We ask which of 11 crystals that contain iron has a density of 11.93 g/cm³, within 0.10 g/cm³. The density is calculated with PET-OMat-S in UPET 0.3.1, one candidate at a time. Each candidate's mean atomic mass, known beforehand, appears in the table below.

```
candidate            mean atomic mass (u)
GaFe3P (Pm-3m)                      53.65
Fe2NiPt (Cmmm)                      91.37
FeCoNi6 (Fm-3m)                     58.37
FeSn (P6/mmm)                       87.28
FeCoC4 (R-3m)                       27.14
LiFe6SiGe3 (R3m)                    53.45
Sc2GaFe3 (P6_3/mmc)                 54.53
Fe4P (P-43m)                        50.87
CrFeN2 (P-4m2)                      33.96
Fe2Si (P6_3/mmc)                    46.59
Fe2P (P-62m)                        47.55
```

Within crystals that contain iron, earlier results link a higher mean atomic mass to a higher density in most cases, which offers a guide for the search.

We begin with CrFeN2, for which the calculation gives 5.69 g/cm³. Since the value is too low, we move to a crystal with a higher mean atomic mass, namely Fe2NiPt at 91.37 u. Its result is 11.93 g/cm³. Since this result falls within the tolerance, this is the crystal that was sought, found after two runs.